Among 12 crystals that contain gallium, which one has a formation energy of -0.99 eV/atom? The tolerance is 0.08 eV/atom. Candidates are calculated one after another with PBE+U in VASP 6.6.1. For every candidate, the mean atomic mass is known in advance. It is listed below.

```
candidate               mean atomic mass (u)
Cr3Ga2InO9 (Cmcm)                      36.95
RbGaFeF6 (Imma)                        36.11
BaGa2Fe2O7 (C2/c)                      41.70
Gd6GaNi2 (Immm)                       125.62
BaGdGa (Pnma)                         121.43
Eu3GaP3 (Cmce)                         88.36
Eu3Ga3Sn4 (I-43d)                     113.99
Eu6Ga16Os7 (Fm-3m)                    115.83
Gd3Ho2Ga3 (P6_3/mcm)                  126.35
Gd3ZnGaS7 (P6_3)                       69.27
Eu2Mn6Ga3Co8 (R-3m)                    69.17
Ba2EuAl3Ga2 (P6_3/mmc)                 80.88
```

Among crystals that contain gallium, a higher mean atomic mass mostly goes with a higher formation energy. The search uses this rule to choose the next candidate.

Candidate one is Gd3ZnGaS7. Its calculated formation energy is -1.81 eV/atom. The result falls short of the target. So we choose Eu3GaP3, whose mean atomic mass is higher at 88.36 u. Its result is -1.01 eV/atom. This is the crystal that was looked for. No further candidates need to be checked.